Our goal is to find, among 16 crystals that contain aluminium, a crystal with a minimum direct gap of 1.20 eV, to within 0.20 eV. The minimum direct gap is calculated with PBE+D3(BJ) in Quantum ESPRESSO 7.5, one candidate at a time.

Each candidate's volume per atom is already known from earlier calculations, and the table collects them:

\begin{tabular}{lr}
\hline
candidate & volume per atom (Å³) \\
\hline
AlB2PN2 (Cm) & 12.61 \\
AlAuBr2Cl2 (Cm) & 25.95 \\
Al2O3 (R-3c) & 8.63 \\
MgAl2Se2S2 (R-3m) & 22.11 \\
MgAl2H8 (P-3m1) & 12.10 \\
Al2SeS (P3m1) & 22.89 \\
LuAl2BiO6 (Fm-3m) & 10.19 \\
ZnAl2S4 (R3m) & 19.09 \\
AlIO (Pmmn) & 19.12 \\
AlCl3 (C2/m) & 22.30 \\
Al4TeSe2S (P3m1) & 25.09 \\
Al2SbAs (R3m) & 25.80 \\
Al2O3 (R3m) & 9.18 \\
Al2GaBN4 (Cm) & 9.47 \\
LiAlSe2 (R-3m) & 18.03 \\
LiAlBr2Cl2 (Cm) & 22.67 \\
\hline
\end{tabular}

Earlier results for crystals that contain aluminium show that those with a larger volume per atom mostly have a smaller minimum direct gap, and we use this to guide the choice.

First up is Al2O3 (R3m), with a minimum direct gap of 4.14 eV. The result exceeds the target. The next choice, AlCl3, has a larger volume per atom of 22.30 Å³ and gives 5.20 eV. That went the wrong way: AlCl3 took us away from the target. The volume per atom is only a rough guide. Since the result is too high, I chose a crystal with a larger volume per atom next, namely AlAuBr2Cl2 (25.95 Å³), and it gives 1.32 eV. This result is close enough to 1.20 eV, which makes it the crystal we were after.